At which pressure does the effective electron mass of KInP2S7 (C2) reach 1.47 mₑ, within 0.01 mₑ? Calculations with r2SCAN in VASP 6.6.1 answer this. Only the values 0, 0.5, 1 and 2 GPa can be sampled in the calculations.

The starting point is 0 GPa. It gives 1.56 mₑ.

Run one used the outermost setting, and the value came out too high. The remaining settings are all on one side. The search moved to 0.5 GPa. This run gave 1.55 mₑ.

The direction was right, but the step was too small. A run further on, at 1 GPa, gives 1.47 mₑ.

This value is close enough to the target. The search is complete after three runs.

For reference, every run is listed below in the order it was made.

| pressure (GPa) | electron mass (mₑ) |
|---|---|
| 0 | 1.56 |
| 0.5 | 1.55 |
| 1 | 1.47 |